### Finding the biaxial strain in the (010) plane that gives NbInO4 (Cmmm) the wanted volume per atom

Goal: find the biaxial strain in the (010) plane at which NbInO4 (Cmmm) has a volume per atom of 12.47 Å³, give or take 0.03 Å³. Method: PBEsol in GPAW. For this check, the available settings are 0, +1.2, +2.4 and +3.6 %, so the answer has to come from one of those.

Run 1 at 0 % comes out at 12.26 Å³.

Stretching a crystal usually gives it more volume. Given that the value is too low, +1.2 % is the sensible next setting, and it gives 12.48 Å³.

That meets the target of 12.47 Å³ within the tolerance. The search is finished.